Our goal was a maximum atomic spin moment of 2.441 μB, within 0.006 μB, for FeCo3 (P4/mmm). The question was which biaxial strain in the (001) plane gave this, and we found out by calculation with PBEsol in the unnamed plane-wave code. We restricted ourselves to -1, 0, +1 and +2 %, because no calculations could be carried out at any other setting.

We started at 0 % and got 2.422 μB. Too low. One run did not tell us the direction, so we made a second one at −1 % and got 2.399 μB. From the last two points, a straight line gave about +0.8 % for the target. The nearest available setting was +1 %. It gave 2.452 μB. The search finished with no match. Between the neighbouring settings 0 % and +1 % the result passed through the target of 2.441 μB, but neither run came within the tolerance. The closer of the two was +1 %, which gave 2.452 μB. A straight line through both results reached the target at about +0.6 %.